## Screening crystals that contain beryllium for a target band gap

The target is a band gap of 1.411 eV, within 0.300 eV, among 13 crystals that contain beryllium. The band gap is obtained for one candidate at a time from PBE calculations in ABINIT.

For each candidate, the formation energy has been obtained in earlier calculations. These values are as follows.

```
candidate,structure,formation energy (eV/atom)
BeGeAs2,R3m,-0.124
BeO,P4_2/mnm,-2.728
ZnBeSe2,I-42d,-0.748
LaBe2N2Cl,P-6m2,-0.791
BeO,zinc blende,-2.732
Zn4BeTe5,I-4m2,-0.427
Zn4BeS5,I-4m2,-0.846
ZnBeO2,I-42d,-2.031
Zn3BeS4,P-43m,-0.865
LuBe2N2Cl,P-6m2,-1.015
Be2InN2Cl,P-6m2,-0.308
YBe2N2Cl,P-6m2,-0.968
BePbAs2,R3m,0.063
```

For crystals that contain beryllium, earlier results indicate that the band gap is mostly smaller where the formation energy is higher. The choice of the next candidate follows this.

The first crystal calculated is BePbAs2, with the result 0.000 eV. With the value too low, Be2InN2Cl is chosen next for its lower formation energy of -0.308 eV/atom. Its result is 0.816 eV. A straight line through the last two results puts the target at a formation energy of about -0.579 eV/atom. Of those left, Zn4BeTe5 comes nearest (-0.427 eV/atom), and it gives 1.438 eV. The search is complete, since this crystal meets the target, 1.411 eV.